### Tuning the shortest interatomic distance of BeS (zinc blende) by biaxial strain in the plane normal to [001]

For BeS (zinc blende), we seek the biaxial strain in the plane normal to [001] at which the shortest interatomic distance equals 2.111 Å within 0.001 Å, using r2SCAN calculations in the unnamed plane-wave code. For reference, the available settings are 0, +0.5, +1, +1.5 and +3 %, and no others.

Starting at 0 %, the calculation gives 2.108 Å. It is known that stretching a crystal usually moves its atoms apart. With the current value too low, the next setting to try is +0.5 %, which yields 2.112 Å. This falls within the tolerance, so the search is complete.